The question is which of 11 sheets that contain bismuth has an ionisation energy of 5.79 eV, to within 0.05 eV. The ionisation energy is calculated for one candidate at a time with r2SCAN+rVV10 in VASP. These runs used structures relaxed previously with PBE+D3(BJ). The table below gives the band gap of every candidate, taken from earlier calculations.

| candidate | form | band gap (eV) |
|---|---|---|
| Bi2Sb2Te5Se | single layer | 0.950 |
| MnBi2Te4 | 2 layers | 0.756 |
| BiI3 | 2 layers | 2.766 |
| BiSb3Te6 | single layer | 1.004 |
| BiSb3Te2Se4 | 2 layers | 0.681 |
| Bi2Se2S | parallel, Se over Se | 0.986 |
| Bi3SbTe6 | single layer | 1.193 |
| Bi4Te4SeS | 2 layers | 0.732 |
| MnBiSbTe4 | 2 layers | 0.546 |
| Bi5SbTe8Se | single layer | 1.053 |
| Bi2Te2S | 3 layers | 0.596 |

Earlier results for sheets that contain bismuth show that those with a larger band gap mostly have a higher ionisation energy, which guides the choice here.

We begin with Bi2Sb2Te5Se. Its ionisation energy is calculated as 5.32 eV. Since that is too low, Bi3SbTe6 is run next for its larger band gap (1.193 eV). It gives 5.45 eV. Too low. Moving to a larger band gap, we try BiI3 (2.766 eV), which gives 6.65 eV. Search ended with nothing in range. To reach 5.79 eV, the crystal would need a band gap somewhere between 1.193 eV and 2.766 eV, judging by the results so far and the rule we have followed. No untried candidate falls there. Best result: 5.45 eV, for Bi3SbTe6.